Searching among crystals of space group P2/m for a target formation energy

The target is a formation energy of -0.21 eV/atom, within 0.05 eV/atom, among 10 crystals of space group P2/m. Calculations with PBEsol in VASP were done for one candidate at a time.

The mean atomic mass was already available for all the candidates and is listed below.

| candidate | mean atomic mass (u) |
|---|---|
| Y2Sc2AlInAs6 | 72 |
| Co2AgPd | 83 |
| TaFeSe2O2 | 71 |
| HfVMo2 | 105 |
| Mn4Fe3Pd3Pt2 | 91 |
| Al7Co3Ni2Pt2 | 62 |
| CoNiPd2O4 | 49 |
| FeCoSb4 | 100 |
| SrTiZn4Sb4 | 88 |
| NbV3O8 | 31 |

In earlier results for crystals of space group P2/m, the mean atomic mass and the formation energy mostly rise together, with a higher mean atomic mass going with a higher formation energy, and this guided the choice.

For the first candidate, NbV3O8, the formation energy is -2.54 eV/atom.

Since the result is too low, I moved to FeCoSb4, whose mean atomic mass is higher at 100 u, and this gives -0.17 eV/atom.

This is within the tolerance, so this crystal is the one that was being looked for.